Calculations with LDA in CP2K 2026.2 were used to establish the thickness of a hydrogen-capped film with (110) faces at which Sn (diamond) attained an ionisation energy of 4.503 eV, with a tolerance of 0.020 eV. The grid of settings comprised 4.7, 7.1, 9.5 and 11.8 Å only.

At 4.7 Å, the initial calculation yielded 4.962 eV.

Since the result from the extreme setting used first was too high, all remaining candidates lay on one side of it. The run with 7.1 Å followed and yielded 4.690 eV.

The value had moved towards the target without reaching it, so the search continued in the same direction at 9.5 Å, giving 4.564 eV.

The target had not yet been reached, although the last step went the right way, so the next run was made at 11.8 Å, with the result 4.500 eV.

The value was within the tolerance, and the search was complete after four runs.